The mean nearest-neighbour distance of Ca3In (Fm-3m) depends on the biaxial strain in the (001) plane. Target: 3.454 Å, tolerance 0.001 Å. Each run is a MACE-MPA-0 calculation in MACE. We can run at -2, -1, 0, +1 and +2 % and at no other setting.

At 0 %, the first calculation gives 3.461 Å. Current result: too high. From physics, stretching a crystal usually moves its atoms apart. So the search moves to −2 %. Result: 3.451 Å. A straight line through the last two runs reaches the target at about −1.4 %. The nearest available setting is −1 %. It gives 3.454 Å. This is within the tolerance. The search ends after three runs.